We look for a crystal among 10 crystals that contain titanium whose formation energy is −3.150 eV/atom, to within 0.100 eV/atom. Each candidate is calculated in turn, using MACE-MPA-0 in MACE.

Earlier calculations provide one volume per atom per candidate. The table lists these values.

| candidate | structure | volume per atom (Å³) |
|---|---|---|
| Hf2Ti3O10 | C2/m | 10.02 |
| TiIn | WC type | 20.07 |
| Ti2C | Fd-3m | 13.29 |
| ZrHfTiSiO8 | I-4m2 | 11.91 |
| ZrTi6TaSi8 | Pmm2 | 15.21 |
| ZrTi2Pb3O9 | Cmm2 | 14.81 |
| TiV | I4_1/amd | 14.90 |
| ScTiO3 | R3m | 12.59 |
| TiNbN2 | I4_1/amd | 10.23 |
| TiMoGe | I4/mmm | 15.86 |

Earlier results for crystals that contain titanium show that those with a larger volume per atom mostly have a higher formation energy. This trend guides the choice of candidates.

1. The search begins with TiNbN2, which gives a formation energy of −1.368 eV/atom.
2. Too high, so we move to a smaller volume per atom. The candidate is Hf2Ti3O10, at 10.02 Å³. The calculation yields −3.206 eV/atom.

The tolerance is met by this crystal. The search took two runs in total.